Control of the maximum zone-centre vibration frequency of Nb (bcc) by share of Nb replaced by In

Using VASP with PBEsol, we search for the share of Nb replaced by In that brings the maximum zone-centre vibration frequency of Nb (bcc) to 215 cm⁻¹ within 2 cm⁻¹. Calculations are available only at 0, 50, 75 and 100 %.

At 100 %, the result is 90 cm⁻¹.
Since the first run used an end setting and fell short, the remaining candidates lie on one side only. The next run, at 75 %, gives 120 cm⁻¹.
Continuing beyond the last setting to 0 % gives 220 cm⁻¹.
Since the results at 0 % and 75 % enclose the target, we calculate at 50 % and obtain 208 cm⁻¹.
Between the adjacent settings 0 % and 50 %, the result crosses the target of 215 cm⁻¹ without either falling within tolerance. 0 % is closest, with 220 cm⁻¹. Linear interpolation gives about 21 %.